The target is a lattice parameter c of 11.854 Å for Hf2S (P6_3/mmc), within 0.006 Å, and the setting to find is the share of Hf replaced by Zr. The runs used PET-OMat-S in UPET 0.3.1. Settings other than 0, 37.5, 50, 87.5 and 100 % cannot be run.

The first setting is 100 %. The result is 11.946 Å.
With the first run at the limit of the range giving a value that was too high, every remaining setting lies on one side of it. Next in line was 87.5 %, which gave 11.926 Å.
The linear estimate from the last two runs is about 42 %. The closest setting available is 37.5 %, giving 11.835 Å.
A straight line through the last two runs reaches the target at about 48 %. The nearest available setting is 50 %, which gives 11.850 Å.
That is within the tolerance of the target, so the search ends here.